Which of 11 crystals with the Heusler structure has an elastic constant C44 of 108.59 GPa, within 2.00 GPa? To find out, we calculate the elastic constant C44 with PBEsol in VASP, one candidate at a time. The following table gives, for each candidate, the volume per atom found in earlier calculations.

```
candidate  volume per atom (Å³)
Fe2ReSi                   11.65
TiAlAu2                   16.19
Ga2CoRu                   12.49
TiInAu2                   17.64
TiRu2Sn                   15.06
Li2CuSb                   15.26
TiGaAu2                   16.26
LuTlCu2                   17.08
LaTlHg2                   25.60
AlFe2W                    12.16
ZrCo2Sn                   14.91
```

Our choice was guided by earlier results for crystals with the Heusler structure, which show that those with a larger volume per atom mostly have a lower elastic constant C44. First we calculate LaTlHg2, which gives 25.01 GPa. This is too low, so we next take a crystal with a smaller volume per atom: TiAlAu2, whose volume per atom is 16.19 Å³. It gives 68.91 GPa. That lies below the target, so we move to Fe2ReSi, which has a smaller volume per atom of 11.65 Å³. The calculation gives 108.76 GPa. This crystal fulfils the target of 108.59 GPa. It is the one we were looking for, found after three runs.